Using the unnamed code with PBE, candidates from 10 crystals that contain tin are calculated one by one until one has an electronic permittivity of 3.365 within 0.200. The band gap of each candidate is known from earlier calculations, as listed below.

| candidate | band gap (eV) |
|---|---|
| RbTlSnF6 (P3m1) | 4.86 |
| CsTlSnF6 (P3m1) | 4.96 |
| Tl2SnCl6 (Fm-3m) | 2.45 |
| Si2GeSn3C6 (Cm) | 1.08 |
| SiGe4SnN8 (R3m) | 1.40 |
| SiGe3Sn2N8 (R-3m) | 1.47 |
| TlAuSnF6 (P3m1) | 1.72 |
| KTlSnF6 (P3m1) | 4.67 |
| BaSnP2O8 (C2/m) | 3.69 |
| Rb2SnBrCl5 (I4mm) | 2.17 |

Among crystals that contain tin, earlier results show that a larger band gap mostly goes with a lower electronic permittivity, and the choice follows this.

1. With Si2GeSn3C6 as the starting point, the result is 8.761.
2. Since the result exceeds the target, KTlSnF6 follows, with a larger band gap of 4.67 eV, and yields 2.459.
3. From the last two results, a straight line points to a band gap near 4.15 eV. Running BaSnP2O8, at 3.69 eV, gives 2.952.
4. Drawing a straight line through the last two points suggests a band gap of roughly 2.87 eV, so Tl2SnCl6 (2.45 eV) is next. It gives 3.523.

This is the crystal that was looked for. It meets 3.365, and the search needed four runs.